Which of 10 films that contain germanium has a work function of 4.32 eV, within 0.02 eV? Candidates are calculated one at a time, using PBEsol in VASP.

Earlier calculations supply the mean nearest-neighbour distance for each candidate. The table below gives them.

```
candidate      crystal structure                    film  mean nearest-neighbour distance (Å)
Ni2SiGe(001)                P2_1                  13.8 Å                                 2.31
NdCo2Ge2(101)             I4/mmm                   7.3 Å                                 2.41
Pa3Ge2C4(001)                  –  9 Å, Ge at the surface                                 1.99
MnAlGe(100)               P4/nmm                   9.6 Å                                 2.47
CoPtSiGe(100)               P2_1                  14.3 Å                                 2.35
ZrGeSb(100)               P4/nmm                   9.5 Å                                 2.79
CeNi2Ge2(100)             I4/mmm                   4.1 Å                                 2.38
MnFeGe4(100)                I422                   8.8 Å                                 2.40
Ti2SiGe3(100)                 C2                   6.4 Å                                 2.56
AgIrGe2(100)              Pmn2_1                   7.4 Å                                 2.46
```

The choice is guided by earlier results for films that contain germanium. There, a larger mean nearest-neighbour distance usually means a smaller work function. The opening candidate, NdCo2Ge2(101), yields 4.51 eV. Too high. Ti2SiGe3(100), with a larger mean nearest-neighbour distance of 2.56 Å, comes next. It yields 4.32 eV. This is the crystal sought. The search ends.